Finding the pressure that sets the lattice parameter a of Mg5Zn3S8 (R3m)

Question: at which pressure does the lattice parameter a of Mg5Zn3S8 (R3m) reach 3.55 Å, within 0.01 Å? We answer this with PBE calculations in VASP 6.6.1. Runs can be done at 0, 2.5, 5 and 10 GPa and nowhere else. Any answer has to come from one of these settings.

The search begins at 0 GPa, with a result of 3.64 Å.

So far the result is too high. From physics, pressure usually shortens the lattice parameters. The next setting is chosen on the side this points to. 5 GPa gives 3.57 Å.

We moved in the right direction but fell short. So we go on to 10 GPa. The result is 3.51 Å.

None of the available settings hits the target of 3.55 Å. It sits between the results for the adjacent settings 5 GPa and 10 GPa. Both are outside the tolerance. Of the two, 5 GPa is closer, with 3.57 Å. Linear interpolation reaches the target at about 6.7 GPa.